The volume per atom of NaAs (P2_12_12_1) is to reach 21.485 Å³, within 0.100 Å³, by a suitable choice of pressure. Calculations with LDA in SIESTA find it. The search is restricted to 0, 1, 2, 3 and 4 GPa, since no other settings can be run.

Run 1, at 4 GPa, gives 20.534 Å³. The value is too low. We know that pressure lowers the volume per atom, so 3 GPa is the setting to try, and it yields 20.996 Å³. By a straight line through the last two runs, the target lies at about 1.9 GPa. Running 2 GPa, the closest available, yields 21.537 Å³. The result meets the target 21.485 Å³ within the tolerance, so no further run is needed.